**Search for a target band gap among crystals that contain gallium**

The band gap of 9 crystals that contain gallium is calculated one candidate after another with rVV10 in Quantum ESPRESSO, until one is within 0.040 eV of 0.481 eV. The crystal structures had been relaxed with r2SCAN before these calculations.

The table lists the mean atomic mass of the candidates, which is already available.

| candidate | structure | mean atomic mass (u) |
|---|---|---|
| AlGa2In3As6 | Cm | 80.0 |
| ZnGaNO | Pmc2_1 | 41.3 |
| Ga3As2P | Imm2 | 65.0 |
| ScGaIn2N4 | Pm | 50.0 |
| MgGaCu2 | I-4m2 | 55.3 |
| AlGa2In3Sb6 | Cm | 103.5 |
| AlGa | P4/mmm | 48.4 |
| AlGaIn2N4 | Pm | 47.8 |
| Ga4SbAsP2 | I-42m | 67.2 |

Among crystals that contain gallium, a higher mean atomic mass has mostly gone together with a smaller band gap in earlier results, and the choice was made accordingly.

The first candidate is Ga3As2P, with a band gap of 0.742 eV.

Since the value is too high, the next candidate should have a higher mean atomic mass. AlGa2In3As6 (80.0 u) is chosen and gives 0.000 eV.

A straight line through the last two results puts the target at a mean atomic mass of about 70.3 u. Of the candidates left, Ga4SbAsP2 comes nearest, with 67.2 u, and it gives 0.496 eV.

With this result the search is complete: this crystal is the one required.